Finding the biaxial strain in the (0001) plane that gives WMoTe3Se (P3m1) a chosen minimum direct gap

At which biaxial strain in the (0001) plane does the minimum direct gap of WMoTe3Se (P3m1) reach 1.43 eV, to within 0.01 eV? We answer this with HSE06@PBE calculations in GPAW 26.7.0. Structure relaxation had been done separately, with rev-vdW-DF2. Only the settings -2.25, -1.5, -0.75 and 0 % are available for runs.

We start at −2.25 % and obtain 1.49 eV. An extreme setting was used first, and the result was too high. The remaining candidates all lie on one side of it. Next is −1.5 %, with a result of 1.43 eV. The result lies within the tolerance, and the search is done after two runs.